Tuning the band gap of Zn2SeS (P-4m2) through the share of S replaced by Te

The aim of this part of the work was to locate the share of S replaced by Te for which the band gap of Zn2SeS (P-4m2) equals 1.43 eV within a tolerance of 0.05 eV. The calculations were carried out with PBEsol in VASP 6.6.1. Since runs are possible only at 0, 33.3, 66.7 and 100 %, the answer is restricted to these values.

At 100 %, the initial run gives 0.91 eV.

The opening run used an extreme setting and fell short of the target. This left settings on only one side to test, so 66.7 % was tried next and yielded 1.11 eV.

Drawing a straight line through the last two points suggests that the target is reached at roughly 13 %. At the nearest available setting, 0 %, the calculation yields 1.55 eV.

The straight line defined by the last two results crosses the target at approximately 18 %, so the next run was made at 33.3 %, the nearest available setting. It yields 1.28 eV.

The target of 1.43 eV falls between the results obtained at 0 % and 33.3 %, which are neighbours among the available settings. Neither result is within the tolerance, however, and the search therefore found no setting. The closest is 0 %, which gave 1.55 eV, while linear interpolation puts the crossing at about 15 %.